### A wanted band gap for Cd5TeSeS3 (Imm2), reached by changing the pressure

Goal: the pressure at which the band gap of Cd5TeSeS3 (Imm2) reaches 0.761 eV, within 0.020 eV. Calculations use vdW-DF in SIESTA. The choice is limited to 0, 2, 4, 6 and 8 GPa. Runs at other settings are not possible.

The first run is at 0 GPa. It gives 0.413 eV. An extreme setting was used for the first run. The value it gave was too low. The search can only move one way from there. 4 GPa came next. It gave 0.653 eV. By a straight line through the last two results, the target lies near 5.8 GPa. 6 GPa is the closest setting available. It yields 0.771 eV. This is close enough. The search is complete after three runs.